Sought here is the pressure at which Cd2SnTeSe2 (P3m1) attains a lattice parameter a of 4.16 Å, within 0.01 Å, as calculated with PBE in VASP. For this search, the permitted settings are 0, 1.5, 3 and 6 GPa and no others.

The first run, at 0 GPa, gives 4.23 Å. Because pressure usually shortens the lattice parameters, a value that is too high calls for a move toward 1.5 GPa. The run there gives 4.19 Å.

From a linear estimate through the last two runs, the target lies at about 2.6 GPa. The closest setting, 3 GPa, gives 4.16 Å. This lies within the tolerance, and the search ends here.